The aim is an ionisation energy of 5.01 eV (within 0.05 eV) among 8 films that contain silicon. HSEsol calculations in VASP 6.6.1 treat one candidate at a time. Before the present calculations, each structure was relaxed with r2SCAN. For each candidate, the band gap from earlier calculations is shown below.

```
candidate        crystal structure             film  band gap (eV)
Ag2HgSiTe4(100)              I-42m           15.7 Å          1.179
HfSi2C3(110)                Cmc2_1            5.0 Å          1.793
Si2Ge(11-20)                  P3m1  7.8 Å, H-capped          1.813
HfSiSe(100)                 P4/nmm            7.2 Å          0.198
ZnSiN2(11-20)                 P3m1            6.1 Å          2.560
CdSiBi2(110)                 I-42d            4.6 Å          0.799
Si3Sn(11-20)                  P3m1  4.0 Å, H-capped          3.436
Si5Sn(11-20)                  P3m1  6.0 Å, H-capped          2.069
```

Within films that contain silicon, previous results link a larger band gap mostly to a higher ionisation energy. The next candidate is chosen with this in mind. The first candidate, Si5Sn(11-20), gives an ionisation energy of 5.28 eV. A smaller band gap is needed, and HfSi2C3(110) (1.793 eV) is calculated next, returning 4.13 eV. From a straight line through the two latest points, the target lies near a band gap of 2.004 eV. We calculate Si2Ge(11-20), at 1.813 eV, and obtain 5.07 eV. Combining the completed calculations with the search criterion places the band gap of the sought crystal between 1.793 eV and 1.813 eV. None of the untested candidates lies within this window. Among the crystals computed so far, Si2Ge(11-20) came closest, with 5.07 eV.